### Matching a target mean nearest-neighbour distance in SiSnC2 (P-4m2) by varying the biaxial strain in the (110) plane

The task is set for SiSnC2 (P-4m2). At which biaxial strain in the (110) plane does its mean nearest-neighbour distance come to 1.9918 Å, within 0.0020 Å? Calculations with PBEsol in VASP are used to answer this. Runs are possible only at -3, -1.5, 0, +1.5 and +3 %.

First, 0 % is tried. It gives 1.9819 Å.

+3 % is chosen next. The reason is that the current value is too low and stretching a crystal usually moves its atoms apart. The run at +3 % gives 2.0046 Å.

The target is placed at about +1.3 % by a straight line through the last two runs. The run at +1.5 %, the nearest setting, gives 1.9932 Å.

The tolerance is met, so no further runs are needed.